The aim is a band gap of 6.495 eV (within 0.100 eV) among 8 crystals of space group P-1 that contain oxygen. mBJ calculations in VASP 6.6.1 treat one candidate at a time. Before the present calculations, each structure was relaxed with PBEsol. Known values of mean atomic mass for all candidates are given in the following table.

```json
[
  {"candidate": "Hf2SiSnO8", "mean atomic mass (u)": 52.65},
  {"candidate": "Al2SiO5", "mean atomic mass (u)": 20.26},
  {"candidate": "Si2GeSnO8", "mean atomic mass (u)": 31.29},
  {"candidate": "Na4SnO4", "mean atomic mass (u)": 30.52},
  {"candidate": "Na4GeO4", "mean atomic mass (u)": 25.40},
  {"candidate": "Na4PbO4", "mean atomic mass (u)": 40.35},
  {"candidate": "Na2ZnSnO4", "mean atomic mass (u)": 36.76},
  {"candidate": "Ag4TeO5", "mean atomic mass (u)": 63.91}
]
```

Among crystals of space group P-1 that contain oxygen, a higher mean atomic mass has mostly gone with a smaller band gap in earlier results. The choice of candidates follows this trend.

The first candidate, Si2GeSnO8, gives a band gap of 4.177 eV. Since the value is too low, Al2SiO5 is tried next, having a lower mean atomic mass of 20.26 u. It yields 7.508 eV. Next comes Na4GeO4, whose mean atomic mass of 25.40 u is closest to the linear estimate of 23.61 u. Its result is 6.445 eV. Since this agrees with the target of 6.495 eV, the search ends with this crystal.